In this exercise we search among 15 films that contain gallium for one whose surface energy is 2.1 J/m² within 0.1 J/m². Each candidate is calculated in turn with PBEsol in the unnamed code.

We start from what earlier calculations have already established, namely the mean nearest-neighbour distance of each candidate, given in the table that follows.

```
candidate,crystal structure,film,mean nearest-neighbour distance (Å)
Ga2O3(100),Pbcn,7.4 Å,1.8938
ScGaO3(11-20),R3c,10.3 Å,1.9049
GaAl3As4(11-20),P-3m1,5.6 Å,2.4501
AlGaBi2(11-20),P3m1,4.5 Å,2.7037
SrAlGaSe4(101),P4/nbm,12.0 Å,2.4657
VGaC2(11-20),P3m1,8.4 Å,1.8687
GaPd2Sb(100),Pmn2_1,3.7 Å,2.4538
GaIn2AsN2(010),Imm2,3.7 Å,2.0694
GaBiTeO6(11-20),P312,7.8 Å,1.9345
AlGa2Sb3(110),C222_1,5.8 Å,2.6222
AlGa2N3(100),Imm2,7.9 Å,1.8678
Sc2GaN3(100),Cmc2_1,10.7 Å,2.0041
TiGaNi(10-10),P-62m,17.4 Å,2.4571
AlGa2In3P6(100),C2,12.0 Å,2.3953
Ga5SbAs2P2(100),Imm2,8.0 Å,2.4074
```

For films that contain gallium, earlier results indicate that mean nearest-neighbour distance and surface energy mostly run against each other. A larger mean nearest-neighbour distance tends to mean a smaller value of surface energy, and we let this steer the search. Beginning with GaPd2Sb(100), we find 1.1 J/m². The value lies below the target, so the next candidate should have a smaller mean nearest-neighbour distance. We take ScGaO3(11-20), with 1.9049 Å, and obtain 1.4 J/m². This is too low, so we turn to a crystal with a smaller mean nearest-neighbour distance: AlGa2N3(100), whose mean nearest-neighbour distance is 1.8678 Å. It gives 2.1 J/m². We have therefore found the crystal we were looking for, after three runs in total.